There are 9 crystals of space group P-4m2 to choose from, and the aim is a band gap of 0.49 eV, within 0.02 eV. Each candidate's band gap is computed separately at the PW91 level in FLEUR. All structures had been relaxed beforehand at the PBEsol level.

The following table lists the known mean atomic mass of all candidates.

| candidate | mean atomic mass (u) |
|---|---|
| HfSnO4 | 60.2 |
| LuMgIn3Tl3 | 144.6 |
| Cd2TeSe | 107.8 |
| FeCo3Ni3Pd | 64.4 |
| Ca2Sn3Pb3 | 132.2 |
| Si7Ge | 33.7 |
| Ga2SbAs | 84.0 |
| InAlSb2 | 96.3 |
| ZrHfSe4 | 97.6 |

Among crystals of space group P-4m2, a higher mean atomic mass has generally gone together with a smaller band gap in earlier results. The search makes use of this.

First in line is HfSnO4, with a calculated band gap of 1.95 eV. This is too high, so a crystal with a higher mean atomic mass is taken next: LuMgIn3Tl3, whose mean atomic mass is 144.6 u. It gives 0.00 eV. A straight line through the last two results puts the target at a mean atomic mass of about 123.4 u. Of the remaining candidates, Ca2Sn3Pb3 comes nearest (132.2 u), and it gives 0.00 eV. This is too low, so a crystal with a lower mean atomic mass is taken next: Cd2TeSe, whose mean atomic mass is 107.8 u. It gives 0.48 eV. This is the crystal that was looked for, and no further candidates need be examined.